The question addressed is which pressure brings the lattice parameter b of Si2GeN4 (Pm) to 2.944 Å, within 0.001 Å. Answers are obtained from PBEsol calculations carried out in VASP. Calculations are available only at the following settings: 0, 1.5, 3, 4.5 and 6 GPa.

Starting at 0 GPa, one obtains 2.967 Å. So far the value is too high. It is known that pressure usually shortens the lattice parameters. The search therefore moves to 1.5 GPa, and the result is 2.961 Å. A straight line through the last two results reaches the target at about 5.7 GPa. The nearest available setting, 6 GPa, gives 2.944 Å. With this result inside the tolerance, the search is complete after three runs.

The table that follows lists each of the runs described above, ordered as they were performed.

```
pressure (GPa)  b (Å)
0               2.967
1.5             2.961
6               2.944
```